At which share of Cs replaced by Rb does the volume per atom of CsH (rock salt) come to 28.6 Å³, within 0.2 Å³? This is found out here by a series of calculations with PET-OMAD-S, carried out in UPET. Calculations can be run only at the following settings: 0, 25, 50, 75 and 100 %.

First, the calculation is run at 100 %, giving 26.1 Å³. A value that is too low was found at the first setting, which lies at the edge of the available range. All remaining candidates are on one side of it. 75 % is therefore chosen, and the result is 27.5 Å³.

By a linear estimate through the last two points, about 55 % would be needed. The run is therefore made at 50 %, the nearest available setting, and gives 28.5 Å³. The required accuracy has been reached, and the search is finished with three runs.